# V2MoS6 (P4_2/mnm): control of the density of states near the Fermi level by variation of the pressure

The aim is to identify the pressure for which the density of states near the Fermi level of V2MoS6 (P4_2/mnm) equals 0.658 states/eV per atom to within 0.006 states/eV per atom. This is addressed by calculations with VASP at the r2SCAN level. The settings accessible to the calculations are restricted to 0, 5, 10 and 15 GPa.

The first calculation, at 0 GPa, gives 0.704 states/eV per atom. Since the value at the extreme setting used first was too high, the search was continued on the only remaining side, with 5 GPa. A value of 0.660 states/eV per atom was obtained. This is within the tolerance of the target, 0.658 states/eV per atom, and the search was ended after two runs.